**Finding a crystal with a target electron affinity among films that contain fluorine**

We search among 14 films that contain fluorine for a crystal with an electron affinity of 2.10 eV, within 0.20 eV. We calculate the electron affinity for one candidate at a time with PBE in GPAW. Before computing these values, we optimize the structures with PBEsol. The table below gives the band gap of every candidate from earlier calculations.

| candidate | crystal structure | film | band gap (eV) |
|---|---|---|---|
| ZnCdF4(010) | Cmmm | 14.0 Å | 2.674 |
| KF(001) | rock salt | 21.2 Å | 5.027 |
| NaTlF2(11-20) | R-3m | 7.0 Å | 3.108 |
| CsRbTiF6(11-20) | P3m1 | 12.1 Å | 4.552 |
| Ge4F(111) | – | 13 Å, H-capped, F at the surface | 0.241 |
| MgF2(110) | rutile | 9.8 Å | 5.943 |
| SrF2(110) | fluorite | 10.2 Å | 5.499 |
| CaPbF4(010) | P2_1/m | 7.5 Å | 4.708 |
| LiAuF6(10-10) | R-3 | 4.3 Å | 0.272 |
| CsScF4(100) | I-4m2 | 4.1 Å | 6.053 |
| NaZnF3(001) | Pnma | 10.8 Å | 3.794 |
| ZrNF(110) | half-Heusler | 3.6 Å | 3.525 |
| K2MgH2F2(001) | I4/mmm | 6.6 Å | 3.392 |
| K2SiF6(110) | Fm-3m | 5.7 Å | 6.565 |

The choice of candidates follows a trend seen in earlier results for films that contain fluorine. In these, a larger band gap usually comes with a smaller electron affinity. The first candidate is K2SiF6(110), whose electron affinity comes out at 1.48 eV. A smaller band gap should raise the result, so we calculate CsScF4(100), with 6.053 eV, and find 1.70 eV. From a straight line through the two most recent results, the target corresponds to a band gap of about 5.122 eV. The closest remaining crystal is KF(001) (5.027 eV), with a result of 0.71 eV. The rule of thumb fails for KF(001), whose result lies further from the target. The band gap alone thus does not determine the result, and we continue. Since the result is too low, the next candidate has a smaller band gap. ZrNF(110) (3.525 eV) gives 2.08 eV. With this result inside the tolerance, the search identifies this crystal and concludes after four runs.